Which of 10 crystals that contain selenium has an effective electron mass of 0.128 mₑ, within 0.020 mₑ? We calculate the effective electron mass one candidate at a time with WC in FLEUR. Before these calculations, all structures were relaxed with a different method, PBEsol.

For each candidate, the minimum direct gap is known from earlier calculations and is shown below.

```
candidate    structure  minimum direct gap (eV)
KLaSe2            R-3m                     2.51
Be5CdSe6          P3m1                     1.41
MgSe       zinc blende                     2.50
NbCu3Se4         P-43m                     1.77
BaCuSeF         P4/nmm                     1.33
NaLaSe2           R-3m                     2.58
RbLaSe2           R-3m                     2.48
HgPbSe2           P3m1                     0.54
NbAu3Se4         P-43m                     0.86
MgZnSe2          P-4m2                     1.71
```

Earlier results for crystals that contain selenium show that those with a larger minimum direct gap mostly have a larger effective electron mass. This guides the choice of candidates.

The calculation for NbCu3Se4, the first candidate, yields an effective electron mass of 1.051 mₑ. Since the value is above the target, we turn to HgPbSe2, with a smaller minimum direct gap of 0.54 eV. It returns 0.124 mₑ. This crystal falls within the tolerance and is therefore the match. The search took two runs.